For ScAl2GaN4 (Cm) we search for the strain along [010] under uniaxial stress that gives a volume per atom of 11.79 Å³ within 0.01 Å³. Each run is a PBE calculation in SIESTA. The setup allows runs at -4.5, -3, -1.5 and 0 % and at nothing in between.

The first run, at 0 %, gives 11.97 Å³. Our last value was too high, and since stretching a crystal usually gives it more volume, we know where to look next. The run at -1.5 % gives 11.89 Å³. A straight line through the last two runs reaches the target at about -3.4 %. The nearest setting we can use is -3 %, and it gives 11.79 Å³. That is close enough to 11.79 Å³ to count, so the search ends after three runs.